**Finding a target elastic constant C44 among crystals of three elements**

This search goes through 8 crystals of three elements, calculating the elastic constant C44 of each in turn with r2SCAN+rVV10 in the unnamed code, until one reaches 32.1 GPa within 1.0 GPa.

Each candidate's volume per atom, known from earlier calculations, is shown in the table.

\begin{tabular}{lrr}
\hline
candidate & structure & volume per atom (Å³) \\
\hline
SnPb2I6 & P-3m1 & 41.77 \\
WPbSe4 & I4\_1/a & 28.64 \\
Ca4Bi2O & I4/mmm & 26.09 \\
SiGeS4 & P-4m2 & 21.52 \\
Ca4Sb2O & I4/mmm & 25.23 \\
InCuSe2 & I-42d & 24.20 \\
Ca4P2O & I4/mmm & 21.42 \\
Ca4As2O & I4/mmm & 22.36 \\
\hline
\end{tabular}

For crystals of three elements, a larger volume per atom has mostly gone with a lower elastic constant C44 in earlier results. The choice is guided by that. First up: Ca4As2O, with an elastic constant C44 of 42.1 GPa. Above target, so the search moves to a larger volume per atom: Ca4Bi2O at 26.09 Å³ gives 28.5 GPa. Linear estimate: a volume per atom near 25.10 Å³. The closest remaining candidate is Ca4Sb2O at 25.23 Å³, which yields 32.0 GPa. The search ends here, after three runs: this crystal meets the target, 32.1 GPa.